To find which of 11 crystals that contain oxygen came to a band gap of 7.915 eV, within 0.200 eV, candidates were calculated singly in GPAW 26.7.0 with SCAN. The geometries used here came from an earlier relaxation with PBEsol.

The following table gives the known mean atomic mass of each candidate.

| candidate | structure | mean atomic mass (u) |
|---|---|---|
| CaMgC2O6 | R-3 | 18.44 |
| CO2 | Ima2 | 14.67 |
| VO2 | P4_2/mnm | 27.65 |
| AlGaCu2O4 | P-3m1 | 35.97 |
| CdO | rock salt | 64.20 |
| RuO2 | rutile | 44.36 |
| YInSi2O7 | C2 | 33.81 |
| BaTiO3 | P4mm | 46.64 |
| Ba2RuO4 | I4/mmm | 62.82 |
| Au2IO3 | R-3m | 94.81 |
| ZnO | zinc blende | 40.69 |

For crystals that contain oxygen, earlier results indicated that the band gap was mostly smaller where the mean atomic mass was higher. This rule guided the search. The first candidate was VO2, whose band gap came out as 0.000 eV. Too low. The search moved to a lower mean atomic mass and chose CO2, at 14.67 u, which gave 7.844 eV. This was the crystal sought, and the search ended after two runs.